Strain normal to the plane of InTe (P-6m2) as a function of biaxial strain in the (0001) plane

This record follows a search for the biaxial strain in the (0001) plane that brings the strain normal to the plane of InTe (P-6m2) to -0.66 %, within 0.10 %. All runs used PBE+D3(BJ) in VASP 6.6.1. Keep in mind that runs exist for -1.5, -0.75, +0.75 and +1.5 % only.

Starting at -1.5 %, we obtain 1.10 %. At this point the result is too high. It is known that a crystal that is stretched in a plane usually gets thinner across it. The search therefore continues with +0.75 %, and the value becomes -0.62 %. The result lies within the tolerance, and no further runs are needed.